At which pressure does ZrSiC2 (R3m) have a mean nearest-neighbour distance of 1.9699 Å? A deviation of up to 0.0010 Å is accepted. The search uses PBEsol calculations run in VASP. The set of accessible settings is limited to 0, 2.5, 5 and 7.5 GPa.

A first run at 5 GPa gives 1.9619 Å. The current value is too low. It is known that pressure usually brings the atoms closer together. The next setting is chosen on that basis. The run uses 2.5 GPa. It gives 1.9700 Å. The tolerance is met. The search concludes with two runs in total.